### Finding the thickness of a film with (001) faces that gives LiAlO2 (P4_12_12) a wanted electron affinity

Using PBE0@PBE in GPAW, we look for the thickness of a film with (001) faces at which the electron affinity of LiAlO2 (P4_12_12) comes to 1.731 eV, with a tolerance of 0.009 eV. Before these calculations, we relax the crystal structures with PBEsol. Our runs are limited to the settings 4.7, 7.8, 11 and 14.1 Å.

We begin with a run at 14.1 Å, which gives 1.695 eV.
I start at one end of the range, and the result falls short. This leaves settings on one side only. With 7.8 Å, the value becomes 1.802 eV.
With the target enclosed by the runs at 7.8 Å and 14.1 Å, we move to 11 Å between them and find 1.728 eV.
The result falls within the tolerance, so no further run is needed.